Finding the share of Cu replaced by Ni that gives CuO (P4_2/mmc) a chosen lattice parameter a

In this example, the question is at which share of Cu replaced by Ni the lattice parameter a of CuO (P4_2/mmc) reaches 2.85 Å, within 0.01 Å. To answer it, we run calculations with HSE06 in the unnamed plane-wave code. Before you choose, check which settings are available. The calculations exist only for 0, 25, 50, 75 and 100 %.

Our first try is at 0 %, and it gives 2.92 Å.

Because we started at an extreme setting and the result was too high, there is only one direction left to go. Next comes 50 %, which gives 2.85 Å.

Here the result matches the target of 2.85 Å within the tolerance, and the search ends.